For Co3Rh (P2_1/m), the biaxial strain in the (100) plane is sought at which the net spin moment per atom amounts to 1.10 μB, with a tolerance of 0.01 μB. Calculations with LDA in VASP serve to find it. The settings open to calculation are restricted to -4.5, -3, -1.5 and 0 %.

A first calculation is made at -1.5 %, giving 1.13 μB. This exceeds the target, but one run alone does not reveal how the value responds to the setting. A second run at -3 % gives 1.09 μB. This value lies within the tolerance of the target, so the search is concluded after two runs. Interpolation between the runs places the exact value of 1.10 μB at about -2.62 %.